The search covers 11 films with (11-20) faces, and ends when a candidate with a surface energy of 2.2 J/m², within 0.1 J/m², is found. Each PBE calculation is done in Quantum ESPRESSO. Earlier calculations give the following mean nearest-neighbour distance for the candidates:

```
candidate          crystal structure    film  mean nearest-neighbour distance (Å)
LaYO3(11-20)                    P3m1   3.8 Å                               2.1774
CaSi2(11-20)               CdI2 type   9.7 Å                               2.6308
TiNbN2(11-20)                  P-6m2   8.9 Å                               2.0777
WN2(11-20)                  P6_3/mmc   4.4 Å                               1.5412
Hg5Te2Se2S(11-20)                R3m   4.5 Å                               2.6298
TaWN2(11-20)                   P-6m2   4.4 Å                               2.1055
LuSi2(11-20)                  P6/mmm  10.2 Å                               2.5434
K2PdC2(11-20)                  P-3m1   7.8 Å                               2.0464
Y2ClF(11-20)                     R3m   5.5 Å                               2.4327
Bi(11-20)                       R-3m   4.6 Å                               3.0775
InAlN2(11-20)                    R3m   6.7 Å                               1.9149
```

Earlier results for films with (11-20) faces show that those with a larger mean nearest-neighbour distance mostly have a lower surface energy, which guides the choice of candidate. Starting with TiNbN2(11-20), the result is 2.6 J/m². As the result is too high, the search moves to a larger mean nearest-neighbour distance, choosing LaYO3(11-20) (2.1774 Å). This gives 0.9 J/m². The last two results, joined by a straight line, reach the target at a mean nearest-neighbour distance of approximately 2.1012 Å. The next candidate is therefore TaWN2(11-20) (2.1055 Å), giving 2.4 J/m². Search closed after three runs. On the evidence gathered, the wanted mean nearest-neighbour distance should lie between 2.1055 Å and 2.1774 Å. None of the candidates not yet calculated falls in that window. Of those calculated, TaWN2(11-20) came nearest, at 2.4 J/m².